At which biaxial strain in the (001) plane does the density of K4Ag2BiAs (Amm2) come to 4.349 g/cm³, within 0.010 g/cm³? I answered this with calculations using PBEsol in VASP. Only -1.5, 0, +1.5 and +3 % can be used as settings.

I started at 0 %, which gives 4.267 g/cm³.

The value so far is too low. Since stretching a crystal usually lowers its density, I moved to -1.5 %, which gave 4.348 g/cm³.

This falls within the tolerance, which ends the search after two runs.